We seek the biaxial strain in the (001) plane at which VPbO3 (P4mm) attains a mean nearest-neighbour distance of 1.9330 Å, within 0.0007 Å, using PBEsol calculations in VASP 6.6.1. Calculations are, however, available only at 0, +0.75, +1.5 and +2.25 %, so the answer must be drawn from these settings alone.

At 0 %, the calculation yields 1.9311 Å. +0.75 % is the setting taken next. The reasoning is straightforward: the value is at present too low, and stretching a crystal usually moves its atoms apart. At +0.75 % the calculation gives 1.9344 Å. Although the target of 1.9330 Å is bracketed by the results for 0 % and +0.75 %, two neighbouring settings, it is not matched within the tolerance by either. The best available is +0.75 %, at 1.9344 Å. A linear estimate places the target at about +0.43 %.